# Choosing the biaxial strain in the (11-20) plane that gives MnB2 (P6/mmm) a target maximum zone-centre phonon frequency without LO shift

The maximum zone-centre phonon frequency without LO shift of MnB2 (P6/mmm) is to be brought to 893.32 cm⁻¹, within 5.00 cm⁻¹, by choosing the biaxial strain in the (11-20) plane. Calculations use MACE-MPA-0 in MACE 0.3.16. Only the settings -3.6, -2.4, -1.2 and 0 % are available for calculation.

A first calculation at 0 % gives 868.48 cm⁻¹. A value that is too low at the end of the range leaves only one direction open. This was the case for the first run. The next run used −2.4 %. The calculation gave 926.17 cm⁻¹. A linear estimate from the last two runs places the target near −1.0 %. The run at −1.2 %, the nearest available setting, gives 895.25 cm⁻¹. This result matches the target of 893.32 cm⁻¹ within the tolerance. The search ends here, after three runs.